The aim is to find the biaxial strain in the (001) plane at which AlAs (zinc blende) has a mean nearest-neighbour distance of 2.4431 Å, within 0.0009 Å. Method: PBE+D3(BJ) in VASP. The search is limited to -2.25, -1.5, -0.75 and 0 %, as runs at other settings are not possible.

The search starts at 0 %, with a result of 2.4547 Å. The value so far is too high. Since stretching a crystal usually moves its atoms apart, the next setting is −0.75 %. It gives 2.4487 Å.

A straight line through the last two runs reaches the target at about −1.45 %. The nearest available setting is −1.5 %, which gives 2.4426 Å. Close enough to the target. Search finished after three runs.